Which of 12 crystals that contain tellurium has an effective hole mass of 0.32 mₑ, within 0.03 mₑ? To answer this, the effective hole mass was calculated one candidate at a time using LDA in CP2K 2026.2. The crystal structures used here had already been relaxed with r2SCAN+D3(BJ) before these calculations were carried out.

The following table summarises the band gap of each candidate as known from earlier calculations.

| candidate | structure | band gap (eV) |
|---|---|---|
| BiSbTe2Se | Cm | 0.40 |
| Mo4TeSe4S3 | Cm | 0.58 |
| Ga2InTeSe2 | Cm | 0.31 |
| Bi2Te3 | R-3m | 0.35 |
| Al2Ga6TeSe7 | P3m1 | 0.48 |
| GaIn3Te2S2 | P3m1 | 0.31 |
| GaTe | C2/m | 0.86 |
| Mo5Te2Se8 | Cm | 0.81 |
| MoTeS | R3m | 0.42 |
| Mo2TeS3 | Cm | 0.75 |
| In2TeSe | C2/m | 0.46 |
| Ga3In3Te4Se2 | Cm | 0.45 |

For crystals that contain tellurium, earlier results indicate that a larger band gap usually goes together with a larger effective hole mass. This helped in deciding which candidate to try. The search begins with Mo4TeSe4S3, for which the calculation gives 1.00 mₑ. The result is too high, which points to a smaller band gap. The next candidate is therefore Ga2InTeSe2, with a band gap of 0.31 eV, and it gives 0.14 mₑ. A straight line through the last two results puts the target at a band gap of about 0.37 eV. Of the remaining candidates, Bi2Te3 comes closest with 0.35 eV, and it gives 0.13 mₑ. Contrary to the rule of thumb, the result for Bi2Te3 went away from the target, showing that the band gap is not all that counts, and so the search carries on. Because the last result is too low, Ga3In3Te4Se2 was taken next, as its band gap of 0.45 eV is larger, and the calculation gives 0.32 mₑ. This meets the target of 0.32 mₑ within the tolerance, so the search ends with this crystal after four runs.